### Search over thickness of a film with (100) faces for a chosen minimum direct gap of ZnGeN2 (Pna2_1)

This search determined the thickness of a film with (100) faces at which the minimum direct gap of ZnGeN2 (Pna2_1) equalled 1.107 eV within 0.010 eV, using PBE+D3 in SIESTA 5.4.2. The geometries used here came from an earlier relaxation with PBE. At no setting other than 5.5, 8.3, 11 and 13.8 Å was a run possible.

The search began at 8.3 Å, where the calculation gave 1.252 eV. With the result too high and no direction yet known, the next run was placed at 5.5 Å. It gave 1.675 eV. The result had moved away from the target. A run on the opposite side, at 13.8 Å, gave 1.081 eV. The runs at 8.3 Å and 13.8 Å enclosed the target. A run at 11 Å, lying between them, gave 1.112 eV. This lay within the tolerance, and no further settings were tried.